The following question is considered: which of 11 crystals that contain sulfur has a mean nearest-neighbour distance of 2.48 Å, within 0.06 Å? The mean nearest-neighbour distance is obtained with rVV10 in the unnamed code, one candidate after another.

Values of the mean atomic mass, known beforehand for every candidate, are collected in the following table.

| candidate | mean atomic mass (u) |
|---|---|
| ZrSi3S8 (P2/m) | 36 |
| Sb4SeS (P-3m1) | 100 |
| WS2 (R3m) | 83 |
| Ti4Te5S3 (Cm) | 77 |
| Sn4TeS7 (P3m1) | 69 |
| ZrSi3S8 (P-3m1) | 36 |
| AsH5C4SO4 (P-1) | 15 |
| VS2 (P6_3mc) | 38 |
| Hf4Te5S3 (Cm) | 121 |
| PH5C4SO4 (P-1) | 12 |
| H8C9S (P2_1/c) | 8 |

The selection makes use of the observation, from earlier results for crystals that contain sulfur, that a higher mean atomic mass is mostly accompanied by a larger mean nearest-neighbour distance.

The search begins with AsH5C4SO4, and its mean nearest-neighbour distance is found to be 1.28 Å.

This result is too low, so a crystal with a higher mean atomic mass is taken next: WS2, with a mean atomic mass of 83 u. It gives 2.44 Å.

The result lies within the tolerance of the target, so this is the crystal that was looked for, and the search is concluded after two runs.